Matching a wanted volume per atom within crystals of space group R-3m

We search 14 crystals of space group R-3m for a volume per atom of 30.9 Å³, within 0.4 Å³. Each candidate is calculated in turn with PW91 in SIESTA. The known mean atomic mass of the candidates is as follows.

```
candidate   mean atomic mass (u)
NiPd                       82.56
Mg6ZnSe7                   54.57
MnPd                       80.68
In2SeN                     80.65
TlAuO2                    108.34
CoNiSi2Ge2                 53.18
ZrNbN2                     53.04
NiO                        37.35
ZrTiO4                     33.85
TlBiSe2                   142.83
Ti                         47.87
LiRhO2                     35.46
Ni4CuAuSn2                 91.59
MgZnO2                     30.42
```

Earlier results for crystals of space group R-3m show that those with a higher mean atomic mass mostly have a larger volume per atom. This guides the choice of candidate.

The first candidate is Mg6ZnSe7. Its volume per atom comes out at 20.9 Å³. Since the result is too low, TlAuO2 comes next. Its mean atomic mass of 108.34 u is higher. The calculation gives 15.0 Å³. For TlAuO2, the value moved away from the target, contrary to the rule of thumb. The mean atomic mass alone does not decide the result. We continue. Since the result is too low, TlBiSe2 comes next. Its mean atomic mass of 142.83 u is higher. The calculation gives 31.1 Å³. This meets the target of 30.9 Å³, so the search ends here.